At which biaxial strain in the (001) plane does the volume per atom of Al2GeSe (I-42d) come to 24.27 Å³, within 0.03 Å³? We answer this with optB88-vdW runs in SIESTA. We can run the calculations only at -2.4, -1.6, -0.8 and 0 %.

First run at 0 %: 24.92 Å³. The value so far is too high. Since stretching a crystal usually gives it more volume, the next run moves to -1.6 %, which gives 24.48 Å³. The linear estimate from the last two runs points to -2.36 %. We run at -2.4 %, the closest setting we have, and get 24.26 Å³. This meets the target of 24.27 Å³, so no further runs are needed.